Using r2SCAN in GPAW, we search for the pressure at which the volume per atom of NaI (rock salt) equals 32.09 Å³ to within 0.10 Å³. We should keep in mind that runs are possible only at 0, 0.5, 1 and 1.5 GPa.

Our first run is made at 0 GPa and returns 33.81 Å³. To correct a value that is too high, we use the fact that pressure lowers the volume per atom. It points to 1 GPa as the next setting, for which we find 32.10 Å³. The result therefore lies close enough to the target of 32.09 Å³, and we stop after two runs.